At which biaxial strain in the (110) plane does the volume per atom of RhO2 (rutile) reach 10.00 Å³, within 0.03 Å³? Calculations with PBEsol in VASP 6.6.1 answer this. The available settings are limited to -4.5, -3, -1.5 and 0 %.

A first run at 0 % yields 10.23 Å³. So far the result is too high, and because stretching a crystal usually gives it more volume, the search moves to −3 %: 9.80 Å³. The last two runs, joined by a straight line, put the target at about −1.6 %. The run at −1.5 %, nearest available, gives 10.01 Å³. The result is within the tolerance, and the search stops.